The task was to determine at which strain along [1-100] under uniaxial stress TaSiC2 (R3m) has a volume per atom of 12.166 Å³ to within 0.010 Å³. I answered it with PET-OMAD-S runs in UPET. In this setup, runs are possible only at -2.4, -1.6, -0.8 and 0 %.

I started at 0 % and obtained 12.198 Å³. The last value was too high. Because stretching a crystal usually gives it more volume, I chose -1.6 % for the next run, and it gave 12.095 Å³. A straight line through the last two runs reaches the target at about -0.50 %. The nearest available setting is -0.8 %, which gave 12.146 Å³. This search stops without a setting that meets the tolerance. The target of 12.166 Å³ falls between the results of the adjacent settings -0.8 % and 0 %, and neither is close enough. The best available is -0.8 %, which gave 12.146 Å³. A linear estimate between them places the target at about -0.49 %.